This section determines, by PBEsol calculations in VASP 6.6.1, the strain along [010] under uniaxial stress that brings the uniaxial stress of In2SbCl (Pmn2_1) to 0.4 GPa with a tolerance of 0.1 GPa. The available runs are restricted to -2, -1, +1 and +2 %.

The search begins at -1 %, where the value is -0.4 GPa. It is known that more stretching needs more tensile stress. With the present value too low, the search therefore moves to +1 %, which returns 0.4 GPa. The target is reached to within tolerance, and the search ends.